**Screening crystals that contain scandium for a target density**

The question is which of 11 crystals that contain scandium has a density of 9.26 g/cm³, within 0.10 g/cm³. We calculate the density with PET-OMAD-S in UPET, one candidate at a time.

The following table lists the mean atomic mass of each candidate, known before the search.

```
candidate    structure  mean atomic mass (u)
YSc2In2N5       I4/mmm                    48
Sc6CdB2Sb       P4/mmm                    53
Sc2HfN3           Immm                    52
ScCu              Cmcm                    54
Y6ScGaN8          P2/m                    48
ScAg4             I4/m                    95
LuScSi2O7           C2                    35
ScAlGaInN4          Pm                    39
ScIn3       Cu3Au type                    97
Sc6SnB2Sb       P4/mmm                    53
Sc5AlN6             Cm                    28
```

We let earlier results guide the search. For crystals that contain scandium, those with a higher mean atomic mass have mostly shown a higher density. For the first candidate, ScAlGaInN4, the result is 5.10 g/cm³. That is too low, so the next candidate should have a higher mean atomic mass. We chose ScAg4, whose mean atomic mass is 95 u, and it gives 9.23 g/cm³. The result lies close enough to 9.26 g/cm³, which makes this crystal the one we wanted. The search ended after two runs.